Among 11 crystals that contain molybdenum, the search looks for a longitudinal speed of sound of 8.3 km/s, allowing 0.1 km/s. Each candidate is calculated separately with PBEsol in the unnamed code.

The following table gives the mean atomic mass of each candidate, known before the search.

```
candidate  structure  mean atomic mass (u)
Ta2Mo2CN       I-4m2                 96.64
NbMo2Si6        C222                 50.37
CrMo3C2N2      P-6m2                 48.99
TiMoGe         P-62m                 72.15
TaMoSi          Fmmm                101.66
TaMoN2          Imm2                 76.23
TiNb2Mo3      P4/mmm                 86.92
Al2WMo5        P-4m2                 89.69
Co2AgMo       P4/mmm                 80.42
ZrHfMo4N6       P312                 61.46
TaMo7         P4/mmm                106.57
```

Among crystals that contain molybdenum, a higher mean atomic mass has mostly gone with a lower longitudinal speed of sound in earlier results. The search uses this as a guide. The search starts with TaMoN2, which gives 7.4 km/s. This is too low, so the next candidate has a lower mean atomic mass: ZrHfMo4N6, with 61.46 u. It gives 7.9 km/s. A straight line through the two latest results gives a mean atomic mass of about 49.64 u. CrMo3C2N2 comes nearest with 48.99 u, and its result is 9.1 km/s. The result exceeds the target. Next comes NbMo2Si6, whose mean atomic mass is higher at 50.37 u. Result: 8.3 km/s. This crystal is the one sought, and the search stops after four runs.